## Finding the strain along [100] under uniaxial stress that gives In2TeSe (Cm) the wanted volume per atom

The question here is what strain along [100] under uniaxial stress brings the volume per atom of In2TeSe (Cm) to 32.428 Å³, to within 0.020 Å³. Calculations with MACE-MPA-0+D3(BJ) in MACE answer it. For this check, the available settings are -2.4, -1.6, -0.8 and 0 %, so the answer has to come from one of those.

The first calculation, at 0 %, gives 32.650 Å³. Stretching a crystal usually gives it more volume. Given that the value is too high, −0.8 % is the sensible next setting, and it gives 32.543 Å³. The last two runs, joined by a straight line, hit the target at roughly −1.66 %. −1.6 % is the nearest setting I can use, and it gives 32.430 Å³. Close enough to the target of 32.428 Å³. Done after three runs.

Here are all the runs described above, in the order they were made.

```
strain (%)  volume per atom (Å³)
0                         32.650
−0.8                      32.543
−1.6                      32.430
```